To find a crystal with an ionisation energy of 4.98 eV (tolerance 0.03 eV) among 10 films that contain arsenic, we calculated candidates individually with PBE+D3(BJ) in CP2K 2026.2. The crystal structures used here had previously been relaxed with PBE.

Values of the band gap from earlier calculations are available for all candidates and are collected in the table below.

```json
[
  {"candidate": "Ga4InSb2As3(010)", "crystal structure": "Imm2", "film": "8.5 Å", "band gap (eV)": 0.4},
  {"candidate": "Al2In3Sb3As2(100)", "crystal structure": "Imm2", "film": "4.4 Å", "band gap (eV)": 1.0},
  {"candidate": "Al2Ga3As3P2(11-20)", "crystal structure": "R3m", "film": "8.0 Å", "band gap (eV)": 1.1},
  {"candidate": "Tl2AsP(110)", "crystal structure": "–", "film": "9 Å, P at the surface", "band gap (eV)": 0.4},
  {"candidate": "Al3SbAsP(010)", "crystal structure": "Imm2", "film": "4.1 Å", "band gap (eV)": 1.4},
  {"candidate": "Al2InAs2P(100)", "crystal structure": "Imm2", "film": "4.1 Å", "band gap (eV)": 1.9},
  {"candidate": "Ga2In3As5(010)", "crystal structure": "Cm", "film": "6.4 Å", "band gap (eV)": 0.5},
  {"candidate": "Al2AsP(11-20)", "crystal structure": "R3m", "film": "11.9 Å", "band gap (eV)": 1.1},
  {"candidate": "In2AsP(11-20)", "crystal structure": "R3m", "film": "4.3 Å", "band gap (eV)": 1.7},
  {"candidate": "GaIn2AsP2(010)", "crystal structure": "Imm2", "film": "8.3 Å", "band gap (eV)": 0.9}
]
```

The choice of the next candidate was based on earlier results for films that contain arsenic, in which a larger band gap mostly accompanies a higher ionisation energy.

For Al2Ga3As3P2(11-20), the first candidate, the calculated ionisation energy is 5.24 eV. With the value above the target, we turned to GaIn2AsP2(010), whose band gap is smaller at 0.9 eV, giving 5.03 eV. Next, Ga2In3As5(010) was chosen for its smaller band gap of 0.5 eV, since the previous value was too high. It yields 4.84 eV. With the results in hand and the search rule applied, the wanted crystal is expected to have a band gap between 0.5 eV and 0.9 eV. Among the candidates not yet tried, none lies in that range, and the search therefore ends here. The closest value was found for GaIn2AsP2(010), namely 5.03 eV.